We search 9 crystals that contain titanium for one with a longitudinal speed of sound of 8.28 km/s. A deviation of up to 0.10 km/s is accepted. Each candidate is calculated in turn with PET-OMat-S in UPET. The mean atomic mass of all candidates is already available. It is listed below.

```json
[
  {"candidate": "ZrTiN2", "structure": "P4/mmm", "mean atomic mass (u)": 42},
  {"candidate": "TiNb3Al4Ru8", "structure": "R-3m", "mean atomic mass (u)": 78},
  {"candidate": "Ti6CoNi2W3", "structure": "Cmmm", "mean atomic mass (u)": 85},
  {"candidate": "TiZnIn2N4", "structure": "P-6m2", "mean atomic mass (u)": 50},
  {"candidate": "TiAl2Co4W", "structure": "P4/mmm", "mean atomic mass (u)": 65},
  {"candidate": "TiMo2SnS8", "structure": "C2/m", "mean atomic mass (u)": 51},
  {"candidate": "Ti3CrCN3", "structure": "Cm", "mean atomic mass (u)": 31},
  {"candidate": "Ti2CoNiO6", "structure": "R3", "mean atomic mass (u)": 31},
  {"candidate": "HfTi2N3", "structure": "C2/m", "mean atomic mass (u)": 53}
]
```

Earlier results for crystals that contain titanium help here. In them, mean atomic mass and longitudinal speed of sound mostly move in opposite directions. The choice of candidate follows from this.

We start with Ti3CrCN3. The calculation gives 9.22 km/s. Since the result is too high, the next candidate has a higher mean atomic mass. It is ZrTiN2, whose mean atomic mass is 42 u. The calculation gives 8.31 km/s. This value is close enough to 8.28 km/s. The search is complete after two runs.